## Step by step: choosing the strain along [110] under uniaxial stress for a wanted volume per atom in Al3Mo (I4/mmm)

We searched for the strain along [110] under uniaxial stress at which Al3Mo (I4/mmm) had a volume per atom of 14.945 Å³, allowing a deviation of 0.010 Å³. All runs used r2SCAN in VASP. We could only run calculations at -0.8, 0, +0.8 and +1.6 %, so we limited the search to these settings.

Our first run was at 0 %. It gave 14.870 Å³.

We were too low at this stage. Since stretching a crystal usually gives it more volume, we moved to +0.8 %, on the side that should correct this. That run gave 14.951 Å³.

This was close enough. The setting +0.8 % gave 14.951 Å³, and the search was finished after two runs.